Target: a product of resistivity and mean free path of 10.36 ×10⁻¹⁶ Ω m² for ReB2 (P6_3/mmc), within 0.02 ×10⁻¹⁶ Ω m². The pressure is varied. Runs use PBEsol in the unnamed plane-wave code. Runs are available only at 0, 4, 8, 12 and 16 GPa.

The first run is at 4 GPa. It gives 10.68 ×10⁻¹⁶ Ω m². The value is above the target. With one run the direction is not known, so the second run is at 0 GPa. Result: 10.81 ×10⁻¹⁶ Ω m².

By a straight line through the last two results, the target lies near 13.8 GPa. So the next run is at 12 GPa. It gives 10.44 ×10⁻¹⁶ Ω m². A straight line through the last two runs reaches the target at about 14.6 GPa. The nearest setting available is 16 GPa. It gives 10.35 ×10⁻¹⁶ Ω m². This meets the target of 10.36 ×10⁻¹⁶ Ω m². No further runs.